### Finding the share of Ta replaced by Nb that gives Ta (bcc) a chosen Debye temperature

Using PET-OMAD-S in UPET, we vary the share of Ta replaced by Nb for Ta (bcc) until its Debye temperature comes to 181 K, within 2 K. Runs are possible only at the following settings: 0, 25, 50, 75 and 100 %.

Our first run is at 25 %. It yields 161 K. We are below the target and cannot yet tell which way to move, so we run at 75 %. The result is 180 K. That is within the tolerance, which ends the search after two runs.